The task is to tune the pressure for Fe (bcc) until its volume per atom is 11.27 Å³, give or take 0.02 Å³. Each run is a PBE calculation in Quantum ESPRESSO 7.5. Runs are possible only at 0, 2, 4, 6 and 8 GPa.

First run: 8 GPa. Result: 11.00 Å³. The current result is too low. We know that pressure lowers the volume per atom. So we move to 4 GPa. The result there is 11.18 Å³. The last two runs define a straight line. It meets the target at roughly 2.0 GPa. At 2 GPa, the nearest setting, we get 11.28 Å³. This is within the tolerance. The search ends after three runs.